Which of the crystals of space group Cm that contain molybdenum reaches a target mean nearest-neighbour distance

Among 11 crystals of space group Cm that contain molybdenum, we look for a mean nearest-neighbour distance of 2.751 Å within 0.030 Å, computing each candidate with PET-OMat-S in UPET 0.3.1.

We start from the mean atomic mass, which is known for all candidates:

```
candidate      mean atomic mass (u)
WMoSi2Ge2                     80.20
Ta2W2Mo                      165.11
ZrNb2MoN4                     53.63
Ti2MoSi5Ge                    44.97
Zr4Ti2NbMoSi8                 54.64
Hf2Ti3MoN6                    56.71
WMoN3F3                       47.35
NbVMoO8                       33.44
WMoN2                         76.95
Cr2WMoN4                      54.98
TaMo2CN2                      68.81
```

Earlier results indicate that, among crystals of space group Cm that contain molybdenum, the mean nearest-neighbour distance is mostly larger when the mean atomic mass is higher. We let this guide the search.

The first candidate is TaMo2CN2, and its mean nearest-neighbour distance comes out as 2.188 Å.

Since the result is too low, we go to a higher mean atomic mass: Ta2W2Mo, at 165.11 u, gives 2.768 Å.

The result lies within the tolerance. We take this crystal as the answer and end the search.